Which of 13 films that contain aluminium has an ionisation energy of 5.2 eV within 0.1 eV? Candidates are calculated one at a time with r2SCAN in the unnamed plane-wave code. The crystal structures were relaxed beforehand with a different method, PBEsol.

Known band gaps of the candidates, from earlier calculations, are as follows.

| candidate | crystal structure | film | band gap (eV) |
|---|---|---|---|
| AlGaAg2As2I2(100) | C2 | 12.3 Å | 1.18 |
| Al3InAs4(010) | Cm | 4.1 Å | 2.28 |
| Li2VAlO4(100) | – | 10 Å, V at the surface | 0.91 |
| AlBiO3(11-20) | R3c | 10.7 Å | 2.57 |
| AlGa4P2N3(11-20) | R3m | 6.8 Å | 1.64 |
| Al3SbAsP(010) | Cm | 4.1 Å | 2.11 |
| AlGa4As4P(010) | Cm | 7.9 Å | 1.32 |
| Al2InAsP2(11-20) | P3m1 | 10.0 Å | 1.29 |
| AlIn2Cu3O6(010) | C2/m | 14.2 Å | 0.48 |
| Al4SbP3(11-20) | R3m | 8.0 Å | 1.10 |
| AlGaIn2As4(010) | Cm | 8.3 Å | 1.38 |
| ScZnAlO4(11-20) | R3m | 4.8 Å | 3.45 |
| AlIn2SbP2(010) | Imm2 | 10.6 Å | 0.62 |

Among films that contain aluminium, band gap and ionisation energy mostly rise together in earlier results: a larger band gap goes with a higher ionisation energy. The search uses this.

First run: Al3SbAsP(010), giving 5.8 eV.

The last value is too high. Moving to a smaller band gap, the next candidate is AlGa4P2N3(11-20), with 1.64 eV. It gives 5.5 eV.

From a straight line through the two latest results, the target corresponds to a band gap of about 1.17 eV. The next candidate is AlGaAg2As2I2(100), at 1.18 eV, with a result of 5.2 eV.

This crystal satisfies the requirement, so no further candidates are checked. Total: three runs.